We search 10 crystals of two elements for a minimum direct gap of 3.8 eV, allowing 0.2 eV. One candidate at a time is calculated with WC in FLEUR. The geometries are those obtained by relaxing each crystal with LDA. Each candidate comes with its mean atomic mass, which is already known:

```
candidate	structure	mean atomic mass (u)
PbF2	fluorite	81.73
SiGe	P3m1	50.36
CdSe	zinc blende	95.69
ZnSe	zinc blende	72.18
BN	wurtzite	12.41
Na2S	antifluorite	26.01
TiO2	I4_1/amd	26.62
ZrO2	P2_1/c	41.07
RuAs2	Pnnm	83.64
SiGe	wurtzite	50.36
```

Earlier results for crystals of two elements show that those with a higher mean atomic mass mostly have a smaller minimum direct gap. This guides the choice of the next candidate.

The first candidate is SiGe (wurtzite), with a minimum direct gap of 0.4 eV. Below the target: the next choice is BN, with a lower mean atomic mass of 12.41 u, giving 8.3 eV. A straight line through the last two points reaches the target at a mean atomic mass near 34.03 u. Closest among the rest is ZrO2, with 41.07 u, giving 3.7 eV. This is the crystal sought. It was found after three runs.